Using PBE in VASP 6.6.1, we searched for the biaxial strain in the (100) plane that brings the in-plane stress of WP2 (Cmc2_1) to -4.2 GPa, with a tolerance of 0.4 GPa. The calculations could only be carried out at -1, -0.5, +0.5 and +1 %, so the answer has to be read from these settings.

We began at +1 % and obtained 4.0 GPa. Since more stretching needs more tensile stress, and the value found so far was too high, the search shifted to +0.5 %, where the result was 2.0 GPa.

A straight line through the last two runs reaches the target at about -1.05 %. The nearest available setting is -1 %, and the run there gave -4.3 GPa. Since this is within the tolerance, the search was complete.